Which of 10 crystals of space group P4/mmm gives a Debye temperature of 354 K? We accept results within 7 K. Calculations use SevenNet-l3i5 in SevenNet, one candidate at a time.

The table below shows the volume per atom for each candidate. These values come from earlier calculations.

| candidate | volume per atom (Å³) |
|---|---|
| Ti2CuRu | 14.8 |
| HfWCN | 11.4 |
| BaTaAsO2 | 17.9 |
| Sr2LiAuO4 | 14.5 |
| Ta2MnFe | 14.1 |
| TaAlPb2O6 | 12.6 |
| MgCdO2 | 12.0 |
| BaHf2SnO6 | 14.5 |
| Ba2NbRuO6 | 13.9 |
| TiTaRu2 | 15.3 |

The choice is guided by earlier results for crystals of space group P4/mmm. They show that a larger volume per atom mostly comes with a lower Debye temperature.

1. For BaHf2SnO6, the first candidate, we get 423 K.
2. Above target. The next choice is Ti2CuRu, with a larger volume per atom of 14.8 Å³. Its result is 351 K.

This is the crystal the search was after. It took two runs to find it.